For CsLiZnF4 (P4/mmm), we search for the pressure that brings the lattice parameter c to 6.9420 Å. A result within 0.0300 Å counts as a match. The method is r2SCAN, and the program is the unnamed code. Only the following settings are possible for the runs: 0, 2, 4, 6 and 8 GPa.

We start at 4 GPa. The result is 6.5960 Å.

It is known that pressure usually shortens the lattice parameters. The current value is too low, so the next setting was 2 GPa. This run gave 6.7419 Å.

Fitting a straight line to the last two runs, we expect the target at about -0.7 GPa. We run at 0 GPa, as close as we can get. The result is 6.9340 Å.

The target of 6.9420 Å is met at 0 GPa, with 6.9340 Å. In total we made three runs.